# Screening crystals of space group R3 that contain nitrogen for a given elastic constant C33

We search 8 crystals of space group R3 that contain nitrogen for an elastic constant C33 of 578.95 GPa, within 10.00 GPa, calculating one candidate after another with SevenNet-0 as implemented in SevenNet. Earlier calculations give the formation energy of each candidate, as listed below.

```
candidate,formation energy (eV/atom)
Si3Ge3N8,-0.54
TaWMoN3,-0.52
ZrHf3W2N6,-1.02
Hf3Ge3N8,-0.73
ZrHf3WMoN6,-1.06
Zr3Ge3N8,-0.62
Cd2Ge2N3Cl3,-0.21
ZrHf3Mo2N6,-1.10
```

Looking at earlier results for crystals of space group R3 that contain nitrogen, a higher formation energy usually comes with a lower elastic constant C33. The search makes use of this. The first candidate is Cd2Ge2N3Cl3, with an elastic constant C33 of 66.04 GPa. With the result below the target, we try ZrHf3W2N6, whose formation energy of -1.02 eV/atom is lower. Its result is 584.52 GPa. That settles it: this is the crystal the search set out to find.